The density of Rb2SnBr6 (Fm-3m) as a function of pressure

The task is to find the pressure at which Rb2SnBr6 (Fm-3m) has a density of 4.71 g/cm³, to within 0.04 g/cm³. The calculations use PBEsol in VASP. The calculations can be set up for the following settings and no others: 0, 1, 2, 3 and 4 GPa.

Starting at 1 GPa gives 4.53 g/cm³. It is known that pressure raises the density. The value so far is too low, so the next run uses 2 GPa, with a result of 4.73 g/cm³. This falls within the tolerance. The search is complete after two runs.